**Which biaxial strain in the (100) plane gives ZrTiPb2O6 (P4mm) the wanted density**

CHGNet 0.3.0 calculations in the chgnet package are used to find at which biaxial strain in the (100) plane the density of ZrTiPb2O6 (P4mm) equals 7.604 g/cm³, within 0.020 g/cm³. The accessible settings are limited to -3.6, -2.4, -1.2 and 0 %, and no intermediate values can be run.

The first run, at -1.2 %, gives 7.506 g/cm³.

It is known that stretching a crystal usually lowers its density. With the current value too low, the search moves to -2.4 %, and the run returns 7.604 g/cm³. This meets the target of 7.604 g/cm³ within the tolerance, and no further runs are needed after two runs.